## Screening crystals that contain germanium for a prescribed band gap

Calculations with r2SCANh in VASP 6.6.1 are used to search 10 crystals that contain germanium for one with a band gap of 7.1 eV, within 0.1 eV. Only one candidate is calculated at a time. The crystal structures had been relaxed with r2SCAN+rVV10 before these calculations were made.

Values of mean atomic mass, already available for all candidates, are listed here.

```json
[
  {"candidate": "Ge3SnO6", "structure": "R3", "mean atomic mass (u)": 43},
  {"candidate": "Ge2O3", "structure": "R-3", "mean atomic mass (u)": 39},
  {"candidate": "GeSn3O6", "structure": "R3", "mean atomic mass (u)": 52},
  {"candidate": "GeH4", "structure": "C2/c", "mean atomic mass (u)": 15},
  {"candidate": "SiGe4C3", "structure": "Pmm2", "mean atomic mass (u)": 44},
  {"candidate": "Ge2TeSe", "structure": "Pmn2_1", "mean atomic mass (u)": 88},
  {"candidate": "GeSnO3", "structure": "R-3", "mean atomic mass (u)": 48},
  {"candidate": "GeH4", "structure": "P2_12_12_1", "mean atomic mass (u)": 15},
  {"candidate": "GeSe", "structure": "Pnma", "mean atomic mass (u)": 76},
  {"candidate": "Ge2SeS", "structure": "Pmc2_1", "mean atomic mass (u)": 64}
]
```

For crystals that contain germanium, earlier results indicate that the band gap is mostly smaller where the mean atomic mass is higher. This trend is used in choosing the next candidate.

The first candidate chosen is SiGe4C3. Its band gap is calculated as 0.8 eV.

The value lies below the target. A candidate with a lower mean atomic mass is therefore needed, and GeH4 (P2_12_12_1), with 15 u, is calculated, giving 7.1 eV.

This crystal is therefore the one sought, and the search is ended.